Which of 10 crystals of four elements has a band gap of 5.99 eV, within 0.20 eV? The candidates are calculated one by one with HSE03 in VASP. Prior to these calculations, all structures were relaxed with PBEsol. The mean atomic mass of each candidate is already known and is listed below.

```
candidate,mean atomic mass (u)
Al3In2Sb2As3 (R3m),77.89
TaCdSbO6 (F-43m),56.79
InNi2SbO6 (R3),45.00
TaRuPb2O6 (Pmm2),79.24
AlInCu2O4 (P-3m1),41.61
ZrSiGeO6 (P2),31.99
SrCaZr2O6 (Fm-3m),40.61
AlCuAsCl (R3m),50.23
Y2Sc2InN5 (P1),45.26
GaInCu2Se4 (I-4),78.44
```

In earlier results for crystals of four elements, the mean atomic mass and the band gap mostly move in opposite directions: a higher mean atomic mass goes with a smaller band gap. This is used to select candidates.

Starting with Y2Sc2InN5, the calculation gives a band gap of 1.57 eV. This is too low, so a crystal with a lower mean atomic mass is taken next: SrCaZr2O6, whose mean atomic mass is 40.61 u. It gives 4.64 eV. With the value too low, ZrSiGeO6 is chosen next for its lower mean atomic mass of 31.99 u. Its result is 6.01 eV. The search is complete, since this crystal meets the target, 5.99 eV.